For Ga3InO6 (R3), we look for the share of Ga replaced by Al that brings the formation energy to −2.0055 eV/atom, within 0.0400 eV/atom. The runs are done with MACE-MPA-0+D3(BJ) in MACE. Runs can only be done at 0, 33.3, 66.7 and 100 %. Nothing in between is available.

We start at 33.3 % and obtain −2.2747 eV/atom.

The first value lies below the target. Which way to move is not yet known, so a second run follows at 0 %, with −1.9909 eV/atom. This meets the tolerance, which ends the search after two runs.